At what share of Sn replaced by Hf does SnO2 (Pbcn) reach a density of 8.369 g/cm³, to within 0.100 g/cm³? Calculations with PBEsol in the unnamed code answer this. Any answer must be taken from the settings that can actually be run, which are 0, 25, 50, 75 and 100 %.

We start at 0 %, which gives 6.992 g/cm³. With the first run at the end of the available range and its result too low, the search can only move one way. Next is 25 %, which gives 7.643 g/cm³. On a straight line through the two most recent points, the target would be met at about 53 %. The closest available setting, 50 %, gives 8.304 g/cm³. That is within the tolerance, and the search is complete.

Summary of runs, earliest first:

```
share replaced (%),density (g/cm³)
0,6.992
25,7.643
50,8.304
```